## Screening crystals that contain aluminium for a target formation energy

You want to know which of 12 crystals that contain aluminium comes to a formation energy of −1.14 eV/atom, give or take 0.03 eV/atom. I work through them one at a time with PET-OMat-S in UPET 0.3.1.

The table below lists the mean nearest-neighbour distance of each candidate from earlier calculations.

```
candidate	mean nearest-neighbour distance (Å)
Al2In5As3P4 (R3m)	2.5388
AlGa4Co5 (P4/mmm)	2.4890
Al2In3Sb5 (R3m)	2.7734
Sc2AlInN4 (Cmmm)	2.1829
AlGa2InP4 (P3m1)	2.4082
ScAl2InN4 (P2/m)	2.1223
Al8CoCuRu2 (P4/mmm)	2.4832
YAl3Ag2 (P6/mmm)	2.7337
Al2Co2Ag (R-3m)	2.5347
Al6S7 (P2_1/m)	2.4060
Al2NiCu (R3m)	2.4916
AlGaIn2AsP3 (Cm)	2.4520
```

For crystals that contain aluminium, earlier results show the mean nearest-neighbour distance and the formation energy mostly rising together. I use this to pick the next candidate. Al8CoCuRu2 goes first, at −0.40 eV/atom. That is too high, so I take a crystal with a smaller mean nearest-neighbour distance next: Sc2AlInN4, whose mean nearest-neighbour distance is 2.1829 Å. It gives −1.12 eV/atom. This lies within the tolerance, so the search ends with this crystal after two runs.